### Search over share of Ga replaced by Al for a specified band gap of YGa2InO6 (R3)

For YGa2InO6 (R3), the share of Ga replaced by Al is sought at which the band gap equals 3.368 eV to within 0.050 eV. The band gap is calculated with PBEsol using VASP. Only the settings 0, 25, 50, 75 and 100 % were available for the calculations.

The first run, at 75 %, gave 3.155 eV. As the value is too low and the direction is not yet known, a second point was calculated at 100 %. The result was 3.370 eV.

The target is thus met within the tolerance, and the search concludes. Interpolation between the runs places exactly 3.368 eV near 99.8 %.